Volume per atom of crystals of space group P6_3/mmc: selection of a candidate

Which of 11 crystals of space group P6_3/mmc has a volume per atom of 27.6 Å³, within 0.4 Å³? Candidates are calculated one at a time with LDA in SIESTA.

The table lists the mean atomic mass of the candidates, which is already available.

```
candidate	mean atomic mass (u)
RbMgBO3	28.10
BaInP	94.37
LiNbO2	32.96
Al3Ge	38.39
SrRhAs	88.48
NaS	27.52
NbSe2	83.62
Li2S	15.31
CoGe	65.78
NaAuS	84.01
GeC	42.32
```

Earlier results for crystals of space group P6_3/mmc show that those with a higher mean atomic mass mostly have a larger volume per atom. This was used to guide the choice.

NaAuS is calculated first. Its volume per atom is 19.5 Å³. Because the result is too low, BaInP is calculated next, as its mean atomic mass of 94.37 u is higher. It gives 27.8 Å³. This crystal is therefore the one that was looked for.